Which of 12 films with (010) faces that contain nickel has a surface energy of 1.416 J/m², within 0.050 J/m²? The surface energy is calculated with PET-OMAD-S in UPET, one candidate at a time.

From earlier calculations, the candidates have the following values of mean nearest-neighbour distance:

```
candidate         crystal structure    film  mean nearest-neighbour distance (Å)
CoNiSi2(010)                 Pmc2_1  17.5 Å                               2.2427
ZrNiSi2(010)                 Pmn2_1  11.3 Å                               2.4497
NiSi(010)                      Pmmn   9.8 Å                               2.3117
ZrNi(010)                      Cmcm   9.9 Å                               2.5863
FeNiB2(010)                  Pmn2_1  15.6 Å                               1.9377
CoNiGe2(010)                 Pmc2_1  11.7 Å                               2.3049
NiPdSi2(010)                 Pmn2_1  21.5 Å                               2.3334
NiGe(010)                      Pnma   7.0 Å                               2.3224
YNi(010)                       Pnma   8.1 Å                               2.5474
Ni3Pd2PtSi3(010)               Amm2  10.6 Å                               2.3298
NiPtSi2(010)                 Pmc2_1  11.7 Å                               2.3157
HfNi(010)                      Cmcm   4.9 Å                               2.5497
```

The search is guided by a trend seen in earlier results for films with (010) faces that contain nickel: where the mean nearest-neighbour distance is larger, the surface energy is mostly lower. The first candidate is NiGe(010), with a surface energy of 1.662 J/m². Since the value lies above the target, ZrNiSi2(010) is chosen next for its larger mean nearest-neighbour distance of 2.4497 Å. It yields 2.169 J/m². For ZrNiSi2(010), the result moved the wrong way. The mean nearest-neighbour distance is therefore not the only guide. Since the value lies above the target, ZrNi(010) is chosen next for its larger mean nearest-neighbour distance of 2.5863 Å. It yields 1.433 J/m². The result lies within the tolerance, so this crystal is the one sought. The search took three runs.